Among 12 crystals that contain aluminium, the search is for a crystal with a minimum direct gap of 5.726 eV, within 0.200 eV, and the candidates are taken one by one and calculated with PBE+D3(BJ) using VASP 6.6.1. Structural relaxation had been performed earlier with PBE, and the resulting crystal structures were used as they were. The search can draw on the mean atomic mass, known for every candidate and set out in the table below.

\begin{tabular}{lrr}
\hline
candidate & structure & mean atomic mass (u) \\
\hline
AlF3 & R-3c & 21 \\
AlN & P6\_3/mmc & 20 \\
LaAlO3 & R-3c & 43 \\
AlAsO4 & P3\_221 & 28 \\
AlBAs2 & R3m & 47 \\
InAlN2 & Pna2\_1 & 42 \\
Al2O3 & R-3c & 20 \\
AlCl3 & P321 & 33 \\
Al2InP3 & Cmc2\_1 & 44 \\
AlPO4 & I-4 & 20 \\
LuAl3O6 & R-3 & 35 \\
Al3Ga2As3P2 & Imm2 & 51 \\
\hline
\end{tabular}

The choice of candidates is guided by earlier results for crystals that contain aluminium, in which the minimum direct gap is mostly smaller where the mean atomic mass is higher. The search begins with AlAsO4, whose minimum direct gap comes out as 3.789 eV. The result lies below the target, so the next candidate should have a lower mean atomic mass. This is Al2O3, whose mean atomic mass is 20 u, and it yields 5.846 eV. This crystal thus meets the target of 5.726 eV, which concludes the search.